**Maximum zone-centre phonon frequency without LO shift of crystals that contain tin: search for a target value**

The search looks among 16 crystals that contain tin for one with a maximum zone-centre phonon frequency without LO shift of 783 cm⁻¹, within 10 cm⁻¹. Candidates are calculated one by one with GFN1-xTB in tblite. Earlier calculations provide the bulk modulus of all candidates. They are listed here.

```
candidate        bulk modulus (GPa)
Si7Sn (I-42m)                  86.1
SiSn (wurtzite)                63.5
SiGe6Sn3 (R3m)                 65.7
Ge4Sn5C (R3m)                  67.7
Si7GeSn4 (Pm)                  73.0
Ge5Sn4Pb (R3m)                 57.9
Si5Sn3 (Pmm2)                  74.7
Si5Sn3 (R3m)                   66.0
Si4GeSn (P3m1)                 72.2
Si5GeSn2 (Cmm2)                70.7
Si4GeSn (I-4m2)                78.5
Si4SnC5 (I-4)                 193.4
Si5Sn (P31m)                   80.5
Si5Ge4SnC2 (Cm)                92.2
SiSn (P6_3mc)                  63.7
Si5Sn (P2/m)                   78.7
```

The choice among crystals that contain tin is guided by earlier results. Within crystals that contain tin, a higher bulk modulus mostly comes with a higher maximum zone-centre phonon frequency without LO shift.

A first calculation for Ge5Sn4Pb yields 238 cm⁻¹. Too low, so the search moves to a higher bulk modulus. Si4SnC5, with 193.4 GPa, gives 784 cm⁻¹. This crystal meets the target of 783 cm⁻¹, so the search stops here.